Which of 13 crystals that contain magnesium has a minimum direct gap of 4.034 eV, within 0.100 eV, is examined here with AM05 in Quantum ESPRESSO, the minimum direct gap being calculated for one candidate at a time. The crystal structures had previously been relaxed with PBEsol. The mean atomic mass is already known for each candidate and is listed in the following table.

| candidate | mean atomic mass (u) |
|---|---|
| MgZnSeS (P3m1) | 50 |
| MgZnSe2 (R3m) | 62 |
| Mg5ZnSe6 (C2/m) | 55 |
| MgZnAl4O8 (F-43m) | 23 |
| Mg6TeSe4S (P3m1) | 52 |
| MgZn2O3 (I-4m2) | 34 |
| MgZnO2 (P3m1) | 30 |
| Mg3BeO4 (I-42m) | 18 |
| Mg2SiSnN4 (I-4) | 31 |
| CaMgTe2 (P3m1) | 80 |
| MgO (wurtzite) | 20 |
| Mg3ZnSe4 (R-3m) | 57 |
| Mg3P2 (P-3m1) | 27 |

Among crystals that contain magnesium, a higher mean atomic mass has been found in earlier results to go mostly with a smaller minimum direct gap, and the selection was guided accordingly.

1. A value of 1.618 eV is found for the first candidate, MgZnSe2.
2. The result lies below the target. Accordingly, Mg3BeO4, whose mean atomic mass of 18 u is lower, is calculated next and gives 3.965 eV.

The target of 4.034 eV is reached within the tolerance, and the search was completed after two runs with this crystal.